This search looks for the biaxial strain in the (001) plane that brings the strain normal to the plane of TiH (P4_2/mmc) to 2.13 %, within 0.20 %, using r2SCAN in VASP. Calculations are available at -2.4, -1.2, +1.2 and +2.4 % and at no other settings.

The first run, at -1.2 %, gives 1.09 %. Next run: -2.4 %, chosen because the value is too low and a crystal that is stretched in a plane usually gets thinner across it. It gives 2.11 %. Close enough to 2.13 %, and the search stops here.